The workflow calculates the formation energy of 11 crystals that contain zirconium, one at a time. It stops when a result lies within 0.06 eV/atom of -1.75 eV/atom. The calculations use PBE in VASP.

The mean atomic mass of every candidate is already known and is listed below.

```
candidate   structure  mean atomic mass (u)
ZrTiCoSi2       I-4m2                 50.84
Zr3AlCo2        Fd-3m                 69.75
ZrAu2PbSe4       Imm2                126.03
Zr3SiGe2N8         C2                 39.93
Zr10Al3Sb3      P-62m                 84.90
Zr2Mn4Si5        Ibam                 49.33
ZrTi2SnO8        Imm2                 36.14
ZrVMn            Imma                 65.70
ZrWSi           P-62m                101.05
ZrTi3N4          R-3m                 36.36
Zr2HfN3          P2/m                 67.16
```

Earlier results for crystals that contain zirconium show that those with a higher mean atomic mass mostly have a higher formation energy. This guides the choice of candidates.

ZrTiCoSi2 is calculated first. It gives -0.61 eV/atom. The value is too high. ZrTi2SnO8 is calculated next, because its mean atomic mass of 36.14 u is lower. The result is -2.75 eV/atom. A straight line through the last two results puts the target at a mean atomic mass of about 43.01 u. Among the remaining candidates, Zr3SiGe2N8 comes nearest, at 39.93 u. It gives -0.78 eV/atom. The result lies above the target. The search moves to a lower mean atomic mass. The next candidate is ZrTi3N4, with 36.36 u. It yields -1.70 eV/atom. The sought crystal has been found. No further candidates are checked.